The aim is to find, among 11 crystals that contain antimony, one with a volume per atom of 29.354 Å³ (tolerance 0.600 Å³). Candidates are calculated one by one using r2SCAN in GPAW.

The candidates and their previously known mean atomic mass are listed here.

```
candidate	structure	mean atomic mass (u)
In2SbAs	P3m1	106.58
BiSb	R3m	165.37
NiSb2	Pnnm	100.74
ZnSnSb2	I-42d	106.90
Ga4SbAs3	Cm	78.18
LiZnSb	half-Heusler	64.69
Al6Sb2P3N	P3m1	42.70
Cs3SbBr6	Fm-3m	99.99
AlGaSbAs	P3m1	73.35
Al2GaSb3	Imm2	81.49
YGaSb2	P3m1	100.54
```

The choice was guided by earlier results for crystals that contain antimony: where the mean atomic mass is higher, the volume per atom is mostly larger as well.

First candidate: Al6Sb2P3N, 21.460 Å³.

Too low. Moving to a higher mean atomic mass, the search takes AlGaSbAs, at 73.35 u, which returns 25.795 Å³.

On a linear estimate the target corresponds to a mean atomic mass of about 98.51 u. Among those left, Cs3SbBr6 lies closest with 99.99 u. Its result is 46.770 Å³.

Taking the last two results as points on a straight line places the target at a mean atomic mass near 77.87 u. With 78.18 u, Ga4SbAs3 is the nearest remaining candidate. It gives 24.300 Å³.

Draw a straight line through the last two results. It reaches the target near a mean atomic mass of 83.09 u. The closest remaining candidate is Al2GaSb3 (81.49 u), and it gives 29.159 Å³.

As this is close enough to the target of 29.354 Å³, no further crystals were examined.